**Finding the shear strain between [010] and [001] that gives Al3Ga2InAs6 (Pm) the right band gap**

The question is which shear strain between [010] and [001] gives Al3Ga2InAs6 (Pm) a band gap of 0.705 eV, within a tolerance of 0.008 eV. Each step is a calculation with PBE, carried out in VASP 6.6.1. The crystal structures used here had previously been brought to equilibrium with PBEsol. Because runs can only be performed at 0, +1.5, +3 and +4.5 %, the question comes down to choosing among these settings.

The first run, at 0 %, gives 0.767 eV. The search began at the edge of the range, where the result turned out too high. That narrowed the options to settings on one side only, and the following run, with +1.5 %, gives 0.754 eV. The direction was right and the distance too short. Going on to +3 % gives 0.723 eV. Fitting a straight line to the last two points puts the target near +3.9 %. At +4.5 %, the nearest setting available, the result is 0.681 eV. In the end no setting hits the mark. The neighbouring settings +3 % and +4.5 % give results that bracket the target of 0.705 eV, yet neither falls within the tolerance. The closer of the two is +3 %, at 0.723 eV, and a straight line between the two results would reach the target at roughly +3.6 %.